Matching a target band gap among crystals that contain indium

The search covers 11 crystals that contain indium. The goal is a band gap of 1.79 eV, within 0.08 eV. Each candidate is calculated in turn with SCAN in VASP 6.6.1. Earlier calculations provide the mean nearest-neighbour distance of every candidate. The table shows them.

| candidate | structure | mean nearest-neighbour distance (Å) |
|---|---|---|
| InAs | wurtzite | 2.634 |
| InPb | R-3m | 3.433 |
| YAl3InN5 | Imm2 | 2.079 |
| Lu3InC | Pm-3m | 2.563 |
| AlIn | CsCl type | 3.017 |
| Al2GaInS6 | P-3m1 | 2.402 |
| InP | zinc blende | 2.549 |
| InAlN2 | P4/mmm | 2.202 |
| ScAl2InO6 | Cm | 1.893 |
| AlInAsP | P3m1 | 2.475 |
| GaIn3SbAs3 | Pm | 2.584 |

Earlier results on crystals that contain indium give a trend. Where the mean nearest-neighbour distance is larger, the band gap is mostly smaller. The choice of candidate follows it.

The first calculation, for InP, gives 0.99 eV. That is too low. The next candidate has a smaller mean nearest-neighbour distance. It is InAlN2, at 2.202 Å, and it gives 1.79 eV. This meets the target. InAlN2 has 1.79 eV, against 1.79 eV.